The question is this. At which strain along [010] under uniaxial stress does the uniaxial stress of Nb2VNi (Ama2) reach 2.4 GPa, within 0.2 GPa? We answer it with calculations using PET-MAD-S 1.6 in UPET. Only a fixed set of settings can be run: -1.6, -0.8, +0.8 and +1.6 %.

A first calculation at -1.6 % gives -2.4 GPa. Here the result is too low. Since more stretching needs more tensile stress, we can tell where to look rather than guess. The next run uses +0.8 %, and it yields 1.3 GPa.

Following the straight line through the last two runs leads to about +1.51 %. So the next run is at +1.6 %, which yields 2.4 GPa. That value is near enough to the target, so we stop after three runs.